### Controlling the maximum atomic spin moment of Ta3FeS6 (P6_322) by strain along [0001] under uniaxial stress

Calculations with r2SCAN in the unnamed plane-wave code serve to find the strain along [0001] under uniaxial stress that brings the maximum atomic spin moment of Ta3FeS6 (P6_322) to 0.86 μB, to within 0.01 μB. All structures were first relaxed with PBEsol and then used for these calculations. Calculations are available only at -1.5, -1, -0.5 and 0 %, so the answer must be chosen from these settings.

Starting at -0.5 % gives 0.91 μB. The value is too high so far, and the direction of change is not yet known, so -1 % is tried next. The result is 0.86 μB. The target of 0.86 μB is thereby reached within the tolerance, after two runs in total.